Tuning the minimum direct gap of InSb (zinc blende) by thickness of a film with (110) faces

The minimum direct gap of InSb (zinc blende) should come to 0.423 eV, within 0.040 eV. The thickness of a film with (110) faces that achieves this is sought with LDA in GPAW. The crystal structures were relaxed beforehand with PBE. The available settings are 4.7, 7, 9.3 and 11.7 Å, and nothing in between can be run.

A first calculation at 7 Å returns 0.693 eV.

The value exceeds the target. To find the direction, a second run is made at 9.3 Å. Result: 0.609 eV.

The change helped but did not suffice. At 11.7 Å, further along, the value is 0.400 eV.

Here the search ends, since the result is within the tolerance.